### Finding the biaxial strain in the (001) plane that gives HfNiSi (half-Heusler) the wanted band gap

This search concerns HfNiSi (half-Heusler). We want the biaxial strain in the (001) plane at which its band gap is 0.810 eV, within 0.004 eV. All runs use HSE06 in VASP 6.6.1. The structures used here come from an earlier relaxation with PBE, which is another method. The available settings are -2.25, -1.5, -0.75 and 0 %. No other values can be used.

The search starts at 0 %, with a result of 0.866 eV. The first run used the setting at one end of the range, and its value is too high. Only settings on one side are left. The next run uses -0.75 %. It gives 0.825 eV. We keep going in the same direction. At -2.25 % we get 0.785 eV. A linear estimate from the last two runs gives about -1.31 %. The nearest setting available is -1.5 %. There we get 0.811 eV. This lies within the tolerance. The search took four runs.